## Finding the share of Zn replaced by Pb that gives ZnTe (zinc blende) the wanted lattice parameter a

Let's find, for ZnTe (zinc blende), the share of Zn replaced by Pb at which the lattice parameter a is 6.10 Å, allowing 0.06 Å either way. The calculations are done with PBEsol in the unnamed code. Our options for the calculation are 0, 25, 75 and 100 %. Any answer has to be one of these.

The first run, at 100 %, gives 7.21 Å. Look at where we started: an end of the range, and the value was already too high. Only one direction is left, so we go to 25 %, which gives 6.36 Å. If the change were linear, the target would be at about 2 %. Nearest to that is 0 %, and the run there gives 6.07 Å. Here the result is inside the tolerance, and the search is done after three runs.